Among 12 crystals of three elements, which one has a band gap of 3.57 eV, within 0.10 eV? To answer this, we calculate the band gap with revPBE+D3 in SIESTA, one candidate after another.

The table below gives the volume per atom of each candidate, taken from earlier calculations.

\begin{tabular}{lrr}
\hline
candidate & structure & volume per atom (Å³) \\
\hline
ZnSiO3 & R32 & 9.1 \\
Ga7As2P5 & R3m & 21.7 \\
GaInN2 & R3m & 13.8 \\
InCuSe2 & I-42d & 24.8 \\
Al5BiP4 & I-4 & 22.4 \\
AlGaO3 & R3c & 9.3 \\
MgSiN2 & I-42d & 10.7 \\
GaAlN2 & R-3m & 8.9 \\
Li2CO3 & P6\_3/m & 9.0 \\
Zn3HgSe4 & P-43m & 23.7 \\
ZnCdTe2 & P-4m2 & 31.9 \\
Al2SbAs & Cm & 26.3 \\
\hline
\end{tabular}

Earlier results for crystals of three elements show a pattern. Those with a larger volume per atom mostly have a smaller band gap. This guides the choice of candidates. The search starts with Li2CO3, which gives 5.04 eV. This is too high. The next candidate should have a larger volume per atom. We take GaInN2, with a volume per atom of 13.8 Å³. It gives 0.24 eV. A straight line through the two latest results suggests a volume per atom of about 10.5 Å³. Since MgSiN2 lies nearest, at 10.7 Å³, it is calculated next. The value is 3.57 eV. This crystal meets the requirement, and the search ends.